# Locating the biaxial strain in the (001) plane at which In3As2P (Pmm2) attains a prescribed minimum direct gap

For In3As2P (Pmm2), the aim is to find the biaxial strain in the (001) plane at which the minimum direct gap comes to 0.45 eV within 0.01 eV. Calculations with HSE06, carried out in the unnamed plane-wave code, settle the matter. It should be said that the structures were not relaxed in these calculations but had been relaxed beforehand with r2SCAN. At our disposal are runs at the settings -2, -1, 0, +1 and +2 % and at no others, and it is within this set that the answer has to be found.

Starting at 0 %, one obtains 0.66 eV. As the result is too high and one run is not enough to tell the direction, we try +1 % next, which gives 0.56 eV. The last two runs, joined by a straight line, suggest that the target is reached at about +2.1 %. We therefore take +2 %, the nearest setting, and obtain 0.44 eV. With this value inside the tolerance, the search comes to an end.